To find which of 10 crystals of space group I-42m has a volume per atom of 24.96 Å³, within 0.40 Å³, we run PBE calculations in VASP on one candidate at a time.

For guidance we use the mean atomic mass, which is known for all candidates:

| candidate | mean atomic mass (u) |
|---|---|
| WHCl6 | 49.7 |
| B4Bi3P | 87.6 |
| Ga3InAs4 | 78.0 |
| AlB3As4 | 44.9 |
| B4As3N | 35.3 |
| Al3BAs4 | 48.9 |
| In3BAs4 | 81.9 |
| Ga3BAs4 | 65.0 |
| Ga2SnO4 | 46.0 |
| RbAg2SnSe4 | 92.0 |

We can use a trend from earlier results: in crystals of space group I-42m, a higher mean atomic mass usually comes with a larger volume per atom.

Starting with Ga3BAs4, we get a volume per atom of 20.90 Å³.

Since the value is too low, the next candidate has a higher mean atomic mass: In3BAs4 with 81.9 u, giving 24.75 Å³.

That matches 24.96 Å³ closely enough, and we have found our crystal.